The question is at which biaxial strain in the (001) plane the density of NaLiPd6 (C2/m) reaches 9.295 g/cm³, within 0.010 g/cm³. I answer it with r2SCAN calculations in VASP. The set of settings I can compute is fixed to -2, -1, 0, +1 and +2 %, and no other setting can be checked.

I start at 0 %. The result is 9.227 g/cm³. The last run left the value too low. Given that stretching a crystal usually lowers its density, the next setting should be -2 %. With it I get 9.367 g/cm³.

A straight line through the last two runs reaches the target at about -1.0 %. The nearest available setting is -1 %, which gives 9.296 g/cm³. This is close enough to 9.295 g/cm³, so no further run is needed.